The task is to find which of 12 crystals that contain aluminium has a band gap of 4.84 eV, within 0.10 eV. The band gap is calculated for one candidate at a time, with HSE06@PBE in GPAW 26.7.0. The geometries were not relaxed in these runs. They had been relaxed with r2SCAN before.

The table below gives the known mean atomic mass of each candidate.

| candidate | structure | mean atomic mass (u) |
|---|---|---|
| Al5InN6 | Cm | 27.81 |
| AlInS3 | R-3 | 47.60 |
| AlGaInAs3 | Pm | 72.72 |
| AlAgTeS | Cc | 73.63 |
| ZrAl2PbO6 | R32 | 44.84 |
| GaAl3N4 | Cm | 25.84 |
| SrZrAl2O6 | R32 | 32.88 |
| Al8Sb4As3P | C2 | 59.91 |
| GaAlAs2 | R3m | 61.64 |
| CsRbAl2As2O7 | Imm2 | 41.09 |
| AlIn3P2O10 | P1 | 37.09 |
| Al5InP6 | C222 | 36.30 |

Earlier results for crystals that contain aluminium show a trend. Those with a higher mean atomic mass mostly have a smaller band gap. This guides the choice. The rule applies only to crystals that contain aluminium.

The opening candidate is AlGaInAs3, with a result of 1.18 eV. The result is below the target. So a crystal with a lower mean atomic mass comes next: Al5InN6, at 27.81 u. It yields 3.92 eV. This lies below the target. The search moves to a lower mean atomic mass. The candidate is GaAl3N4 (25.84 u), and it gives 4.89 eV. This crystal is the one sought. The search ends.